We are given 9 crystals of space group Cm and need one with a band gap of 2.820 eV, to within 0.100 eV. Candidates are calculated one by one using HSEsol in the unnamed plane-wave code. The crystal structures used here had previously been relaxed with PBE.

We start from the mean atomic mass, which is known for all candidates:

```
candidate   mean atomic mass (u)
GaIn3Sb4                   112.7
Al2In6SbN7                  60.2
AlGa2In3N6                  49.6
Al2AsP                      40.0
Al2Ga3InN6                  38.5
Al2GaAs3                    58.1
Si5Sn2C                     48.7
GaInO3                      46.5
Ga3InO6                     42.0
```

For crystals of space group Cm, a higher mean atomic mass mostly goes with a smaller band gap, as earlier results show. We use this to choose. Starting with Al2AsP, the calculation gives a band gap of 2.054 eV. As the value falls short of the target, the next candidate should have a lower mean atomic mass. This is Al2Ga3InN6, at 38.5 u, which gives 2.822 eV. This is the crystal we were looking for, so the search ends.